Out of 10 crystals of space group R-3, the search looks for one with an elastic constant C33 of 248.63 GPa ± 6.00 GPa. Each candidate is calculated in turn with MACE-MPA-0+D3(BJ) in MACE.

Each candidate's mean nearest-neighbour distance has already been calculated. The values are given in the table below.

```
candidate  mean nearest-neighbour distance (Å)
Al3InO6                                  1.889
ScAlO3                                   1.921
Sc2GaInO6                                2.045
Li2TaVO6                                 1.919
CaPbO3                                   2.185
AlGaBi2O6                                2.025
NaNbO3                                   2.000
ScInO3                                   2.089
ScGaO3                                   1.976
LaMg2TaO6                                2.051
```

The choice of candidate is guided by earlier results for crystals of space group R-3: where the mean nearest-neighbour distance is larger, the elastic constant C33 is mostly lower. The search starts with ScInO3, which gives 234.49 GPa. Too low, so the search moves to a smaller mean nearest-neighbour distance. LaMg2TaO6, with 2.051 Å, gives 250.64 GPa. The search therefore ends with this crystal, having required two runs in total.